The question is which biaxial strain in the (010) plane gives MgSiN2 (Pna2_1) a volume per atom of 10.439 Å³, allowing 0.020 Å³. It is settled by PBE+D3(BJ) calculations in VASP. The data cover the settings -1.2, 0, +1.2 and +2.4 % and no others.

Starting at 0 % yields 10.566 Å³. So far the result is too high, and stretching a crystal usually gives it more volume. The search therefore moves to -1.2 %, which gives 10.426 Å³. The search is complete after two runs, since the result lies within the tolerance.